We search 12 crystals of space group C2 for a band gap of 0.40 eV, within 0.10 eV, using r2SCAN calculations in VASP 6.6.1, one candidate after another.

Earlier calculations give the mean nearest-neighbour distance of each candidate, listed in the table below.

| candidate | mean nearest-neighbour distance (Å) |
|---|---|
| Zr2HfTiS2O6 | 2.02 |
| ZrTi3Si4Ge4 | 2.58 |
| TiSi2O6 | 1.64 |
| MgV2ZnF10 | 1.92 |
| Cu5Ag3O4 | 1.90 |
| Mg2Ag4GeSnSe8 | 2.52 |
| ZnCdCu4Sn2S8 | 2.33 |
| Si3Ge5Pb2 | 2.47 |
| Zr2SiGe3 | 2.71 |
| Si4Se7S | 2.25 |
| HfTi4RuC2N4 | 2.10 |
| Mg10AlTl | 3.08 |

In earlier results for crystals of space group C2, crystals with a larger mean nearest-neighbour distance mostly show a smaller band gap. That is the rule used here to select candidates. First, TiSi2O6 is calculated, giving 4.77 eV. Too high. A larger mean nearest-neighbour distance is needed, so Zr2SiGe3 (2.71 Å) is next, giving 0.00 eV. Taking a straight line through the last two points, the target falls at a mean nearest-neighbour distance of about 2.62 Å. Nearest among the rest is ZrTi3Si4Ge4 at 2.58 Å, giving 0.00 eV. With the value below the target, Si3Ge5Pb2 is chosen for its smaller mean nearest-neighbour distance of 2.47 Å. It yields 0.19 eV. Next, a linear estimate from the last two results gives a mean nearest-neighbour distance of about 2.35 Å, so ZnCdCu4Sn2S8 (2.33 Å) is calculated. It gives 0.39 eV. Since the result lies within the tolerance, the search is over and this crystal is the one sought.